The aim here is to find the share of O replaced by N at which ZnSiO3 (R3m) has a lattice parameter c of 16.7830 Å, to within 0.0200 Å. The runs were done with MACE-MPA-0+D3(BJ) in MACE. Calculations are available only at the following settings: 0, 4.76, 8.33 and 16.67 %.

The first run, at 16.67 %, gives 16.9737 Å.

The first run sat at one end of the available settings and its value came out too high. That leaves only the settings on one side, so the next run uses 8.33 %, which gives 16.8140 Å.

The direction was right, but the step fell short. The next run, at 0 %, gives 16.6628 Å.

Because the target lies between what 0 % and 8.33 % gave, we chose 4.76 %, which sits between the two, and got 16.7718 Å.

That meets the target within the tolerance, which ends the search after four runs.